### A hunt through crystals of space group P3m1 for a given mean nearest-neighbour distance

We have 11 crystals of space group P3m1 and want one with a mean nearest-neighbour distance of 2.26 Å, give or take 0.02 Å. Each candidate gets its own PBEsol calculation in VASP.

Below, each candidate appears with its known mean atomic mass.

| candidate | mean atomic mass (u) |
|---|---|
| AlGa5PN5 | 39.72 |
| Zn2Pb2SeS3 | 90.04 |
| In4AuPd3 | 121.94 |
| MgGeO2 | 32.23 |
| AuSbSe2 | 119.17 |
| TaNb4CrN6 | 57.38 |
| Zn3TeC | 67.15 |
| Zr2HfCN2 | 66.83 |
| AlCo2SiGe | 49.11 |
| Al6CoCu2Ag | 45.58 |
| Ti2NbAs2C | 58.42 |

Earlier data on crystals of space group P3m1 suggest that the mean atomic mass and the mean nearest-neighbour distance rise together: a higher mean atomic mass mostly comes with a larger mean nearest-neighbour distance. The choice of candidates follows this.

The search starts with AlGa5PN5. Its mean nearest-neighbour distance is 1.97 Å.

That is too low, so we pick a crystal with a higher mean atomic mass: Zn3TeC, with 67.15 u. It gives 2.26 Å.

Zn3TeC gives 2.26 Å, close enough to 2.26 Å, so we stop here.